Biaxial strain in the (001) plane and the strain normal to the plane of Hf2TaNbC4 (C2/m)

The aim was to find the biaxial strain in the (001) plane at which the strain normal to the plane of Hf2TaNbC4 (C2/m) reached 0.8 %, within 0.2 %. Each run was a MACE-MPA-0 calculation in MACE. The settings open to the runs were limited to -3, -1.5, +1.5 and +3 %.

A first run was made at +1.5 %, giving -0.8 %.

The value so far was too low. Since a crystal that is stretched in a plane usually gets thinner across it, the next run used -1.5 %, which gave 0.9 %.

That value was close enough to 0.8 %, and the search stopped there, having taken two runs.